Task: find the biaxial strain in the (001) plane at which the strain normal to the plane of ZnS (zinc blende) reaches −1.827 %, within 0.400 %. Calculations with optB88-vdW in VASP answer this. Runs are possible only at -3, -1.5, +1.5 and +3 %.

The first run, at −1.5 %, gives 1.772 %. So far the result is too high, and a crystal that is stretched in a plane usually gets thinner across it. That points to +1.5 %, which gives −1.829 %. Close enough to −1.827 %. The search stops after two runs.